The aim of this part of the work was to locate the share of Al replaced by Sc for which the band gap of AlN (wurtzite) equals 0.503 eV within a tolerance of 0.100 eV. The calculations were carried out with PBE in Quantum ESPRESSO. Since runs are possible only at 0, 16.7, 50, 83.3 and 100 %, the answer is restricted to these values.

Starting at 50 %, we obtain 2.918 eV. With the value above the target and only one run available, we probed the dependence with a calculation at 0 %, which gives 4.058 eV. Since the change went the wrong way, the following run was placed on the opposite side, at 83.3 %. It gives 0.768 eV. The last step moved the value in the right direction but not far enough, so we continued to 100 %, which gives 0.468 eV. This value lies within the tolerance, so the search was complete after four runs. If one interpolates between the runs, the target of exactly 0.503 eV is reached near 98.1 %.